Search among crystals of three elements for a target minimum direct gap

Calculations with r2SCAN in GPAW are made for one candidate after another, to find which of 10 crystals of three elements has a minimum direct gap of 1.51 eV within 0.20 eV. Before these calculations, the structures were relaxed with PBEsol, which is not the method used here. Each candidate's mean atomic mass is known beforehand and given in the table.

| candidate | structure | mean atomic mass (u) |
|---|---|---|
| ScGaN2 | P-4m2 | 35.67 |
| Mg3Se2S | P3m1 | 43.82 |
| LiCdF3 | cubic perovskite | 35.27 |
| AlGa7Sb8 | Pmm2 | 93.07 |
| K2AgI3 | P-3m1 | 94.46 |
| Zn3SeS2 | P6_3mc | 56.54 |
| PbTiO3 | I4/m | 60.61 |
| LiAlO2 | P4_12_12 | 16.48 |
| AlNO4 | I-4 | 17.50 |
| Al2InAs3 | P3m1 | 65.59 |

Previous calculations on crystals of three elements show a tendency for the minimum direct gap to be smaller when the mean atomic mass is higher, and this informs the selection. The calculation for PbTiO3, the first candidate, gives a minimum direct gap of 2.55 eV. Since the result is too high, Al2InAs3 is chosen next for its higher mean atomic mass of 65.59 u. The result is 1.40 eV. The crystal therefore meets the requirement, and the search stops after two runs.